The target is a band gap of 1.603 eV for WS2 (single layer), within 0.020 eV. The setting to vary is the biaxial strain in its plane. Each run uses PBE in VASP 6.6.1. The available settings are 0, +0.5, +1 and +2 %. No others can be used.

The first run is at 0 %. It gives 1.816 eV. An extreme setting was tried first. The value there is too high. Only one direction is left open. Setting +1 % is run next. It yields 1.605 eV. This matches the target of 1.603 eV within the tolerance. The search ends after two runs.